Among 9 crystals of space group P-43m that contain phosphorus, one is to be found whose volume per atom equals 27.503 Å³ within a tolerance of 0.400 Å³. The candidates are calculated one after another, with optB88-vdW in CP2K 2026.2. The following table gives the known mean atomic mass of every candidate.

```
candidate  mean atomic mass (u)
Ga4PN3                     44.0
Ga4As3P                    66.8
Al4Sb3P                    63.0
AlGa3P4                    45.0
Al3GaP4                    34.3
In4As3P                    89.4
Ga4P3N                     48.2
Al4As3P                    45.5
Ga4Sb3P                    84.4
```

Earlier results for crystals of space group P-43m that contain phosphorus show a tendency for a higher mean atomic mass to go with a larger volume per atom, and this tendency guides the search.

For Ga4PN3, taken first, the volume per atom comes out as 13.967 Å³. As the result is too low, In4As3P is taken next, its mean atomic mass of 89.4 u being higher. The calculation gives 29.173 Å³. From a linear estimate based on the last two results, the target should be met at a mean atomic mass near 84.4 u. The closest candidate left is Ga4Sb3P, with 84.4 u, for which 27.901 Å³ is obtained. The search is concluded here, as this crystal gives the required value.